The aim is to find which of 12 crystals of two elements has a density of 6.61 g/cm³, within 0.40 g/cm³. The density is calculated for one candidate at a time with PBE in VASP 6.6.1.

The table below lists each candidate together with its mean atomic mass, which is already known.

| candidate | mean atomic mass (u) |
|---|---|
| MgAl4 (R-3m) | 26 |
| Ni7Pt (Fm-3m) | 76 |
| SiGe3 (Cc) | 61 |
| NiP2 (C2/c) | 40 |
| MoN (WC type) | 55 |
| NiIr3 (Cu3Au type) | 159 |
| Li3Al (I4/mmm) | 12 |
| Si5Pb3 (Pmm2) | 95 |
| Ag2Au (CdI2 type) | 138 |
| Zn3P2 (Ia-3) | 52 |
| SiPb2 (Imm2) | 147 |
| LiPb (CsCl type) | 107 |

Earlier results for crystals of two elements show that a higher mean atomic mass mostly goes with a higher density. This tendency guided the choice of candidates.

The first candidate is Li3Al, with a calculated density of 1.18 g/cm³. This result is too low, so a crystal with a higher mean atomic mass is taken next: SiGe3, with 61 u. It gives 4.88 g/cm³. A linear estimate based on the two most recent results suggests a mean atomic mass near 84 u. Calculated next is Ni7Pt, the nearest remaining at 76 u, giving 10.84 g/cm³. Within the set of candidates, the search produced no match. According to the results and the rule governing the search, a mean atomic mass between 61 u and 76 u would be required. No untried candidate has a value in this interval. The result closest to it was 4.88 g/cm³, for SiGe3.